# Tuning the strain normal to the plane of ZrHfTa2Si4 (Pmm2) by biaxial strain in the (001) plane

To establish the biaxial strain in the (001) plane that gives ZrHfTa2Si4 (Pmm2) a strain normal to the plane of -2.312 %, within 0.300 %, a series of rev-vdW-DF2 calculations is run in CP2K. Calculations are available only at -2, -1, +1 and +2 %.

At -2 %, the starting point, the calculation gives 4.489 %.

Because a crystal that is stretched in a plane usually gets thinner across it, a value that is too high points to +1 % as the next setting. This run gives -1.265 %.

A linear estimate from the last two runs places the target at about +1.5 %. The run is made at +2 %, the nearest available setting, and gives -2.461 %.

The value is thus close enough to the target of -2.312 %, and the search concludes.